### Screening crystals that contain gallium for a target band gap

Which of 13 crystals that contain gallium has a band gap of 0.83 eV (tolerance 0.10 eV)? Candidates are evaluated sequentially with HSE06 in VASP. Input structures were relaxed with LDA in a separate step. The candidates and their known mean atomic mass:

| candidate | mean atomic mass (u) |
|---|---|
| Al3GaSb4 (P-4m2) | 79.7 |
| GaInAs2 (P-4m2) | 83.6 |
| GaAlAs2 (R3m) | 61.6 |
| GaTlSe2 (I4/mcm) | 108.0 |
| Ga2PN (P-4m2) | 46.1 |
| AlGa3In2Sb6 (P3m1) | 99.7 |
| Al2Ga2InP5 (Imm2) | 46.3 |
| AlGa2InAs4 (Cm) | 72.6 |
| Al2GaInN4 (P3m1) | 36.8 |
| AlGa5N6 (P3m1) | 38.3 |
| Al3Ga2P5 (R3m) | 37.5 |
| Al3GaAsP3 (R3m) | 39.8 |
| ScAlGaInO6 (R3) | 35.2 |

Earlier results for crystals that contain gallium show that a higher mean atomic mass mostly accompanies a smaller band gap. This trend guides the choice of candidates.

1. The first candidate, AlGa5N6, gives a band gap of 3.72 eV.
2. Since the result is too high, the next candidate has a higher mean atomic mass. AlGa3In2Sb6, with 99.7 u, gives 0.63 eV.
3. The last value lies below the target. Moving to a lower mean atomic mass, GaInAs2 (83.6 u) is calculated, and 0.89 eV is obtained.

GaInAs2 meets the target with 0.89 eV (target 0.83 eV), after three runs.